## Screening crystals that contain calcium for a crystal with a given volume per atom

Suppose we need a crystal with a volume per atom of 18.5 Å³, within 0.8 Å³, from a set of 12 crystals that contain calcium. Calculations with r2SCAN in VASP 6.6.1 are done for one candidate after another.

The mean atomic mass of each candidate is already known and is listed below.

```
candidate           mean atomic mass (u)
CaCu2O2 (I4_1/amd)                    40
SrCa2SbN (P4/mmm)                     61
CaCu2Pt3 (Cmmm)                      125
CaHfAl2O6 (R32)                       37
CaY2Se4 (spinel)                      76
CaMgGe4O10 (P1)                       32
CaO (rock salt)                       28
Ca2HgB2O6 (R-3m)                      36
CaSi2O5 (C2/c)                        22
CaY2Te4 (P2/m)                       104
CaZn2N2 (P-3m1)                       40
Ba3CaF8 (Pm-3m)                       50
```

Since earlier results for crystals that contain calcium show that a higher mean atomic mass mostly goes with a larger volume per atom, this trend serves as a guide in the search. The search opens with SrCa2SbN, whose volume per atom is 24.7 Å³. The value lies above the target, so the next candidate should have a lower mean atomic mass. We choose CaHfAl2O6 (37 u) and obtain 9.8 Å³. Joining the two most recent results by a straight line, the target should lie at a mean atomic mass of roughly 51 u. We therefore try Ba3CaF8 (50 u) and obtain 18.1 Å³. This is the crystal we wanted, and the search ended after three runs.